The question addressed here is which biaxial strain in the (100) plane brings the volume per atom of GaInSbP (Pmm2) to 27.688 Å³, to within 0.090 Å³, and it is answered by a series of vdW-DF-cx calculations with SIESTA. Within the present set of calculations, the setting can take only the values -2.4, -1.2, 0, +1.2 and +2.4 %, and values in between are not accessible.

The search opens with a run at −2.4 %, which gives 26.837 Å³. As the current result is too low and stretching a crystal usually gives it more volume, the search continues on the side this indicates, with −1.2 %. That run gives 27.231 Å³. The linear estimate from the last two runs places the target at roughly +0.2 %, so the next run is made at 0 %, the nearest setting available. It gives 27.661 Å³. With 27.661 Å³ at 0 %, the target of 27.688 Å³ is met, and the search ends after three runs.